Using PBEsol in GPAW 26.7.0, we looked for the biaxial strain in the (001) plane at which the maximum zone-centre phonon frequency without LO shift of MgF2 (rutile) equals 518 cm⁻¹ to within 2 cm⁻¹. The settings open to us are -3, -2, -1 and 0 %, and no runs are possible in between.

A first run at 0 % comes out at 505 cm⁻¹.
Since the extreme setting we began with gave a value that was too low, the search could only proceed in one direction. Running -2 % next gave 531 cm⁻¹.
A straight line through the last two runs reaches the target at about -1.0 %. The nearest available setting is -1 %, and it gives 518 cm⁻¹.
That is close enough to the target of 518 cm⁻¹, and no further runs are needed.